We seek the thickness of a film with (10-10) faces at which CdS (wurtzite) has a minimum direct gap of 1.35 eV (tolerance 0.03 eV). The minimum direct gap is calculated with PBEsol, using the unnamed plane-wave code. Restrict the search to 3.6, 7.1, 10.7 and 14.3 Å, since these are the only settings at which runs can be carried out.

At 3.6 Å the result is 1.98 eV. The first run, at the outermost setting, gave a value that is too high. With that, the search can only move in one direction. Next comes 10.7 Å, with a result of 1.43 eV. Since the last step did not go far enough, 14.3 Å is tried next, giving 1.34 eV. That is close enough to the target, so we stop here.